The search covers 14 crystals that contain copper, looking for a Fermi velocity of 6.847 ×10⁵ m/s within 0.400 ×10⁵ m/s. I calculated the Fermi velocity for one candidate at a time, with PBE+D3(BJ) in Quantum ESPRESSO. Before these calculations, the structures were relaxed with PBEsol, which is a different method from the one used for the values here.

The table below gives the mean atomic mass of each candidate, which was known in advance.

```
candidate,structure,mean atomic mass (u)
ZnCuO2,P3m1,40.23
ZnCu,R-3m,64.46
GaCuSeS,P3m1,61.08
GaCuSe2,P4/mmm,72.80
ZnCu,CsCl type,64.46
Cu2NCl,C2,44.14
AlCuAg2,P4/mmm,76.57
MgCuO2,R-3m,29.96
GaCuS2,P4/mmm,49.35
Cu2AgAu,P3m1,107.98
InCu2Ag,P3m1,87.45
GaCuTe2,P4/mmm,97.12
ZnCu,P4/mmm,64.46
Cu2IN,C2,67.00
```

Earlier results for crystals that contain copper show that those with a higher mean atomic mass mostly have a higher Fermi velocity. That gives a sensible way to choose which candidate to try.

The first candidate is ZnCuO2, and its Fermi velocity comes out at 2.181 ×10⁵ m/s.

Too low, so the next choice is a crystal whose mean atomic mass is higher. That is ZnCu (R-3m), at 64.46 u, and it comes out at 11.504 ×10⁵ m/s.

Drawing a straight line through the last two points, the target should lie near a mean atomic mass of 52.36 u. The closest remaining candidate is GaCuS2 at 49.35 u, which gives 7.048 ×10⁵ m/s.

This crystal is the answer, since its result is within the tolerance of the target.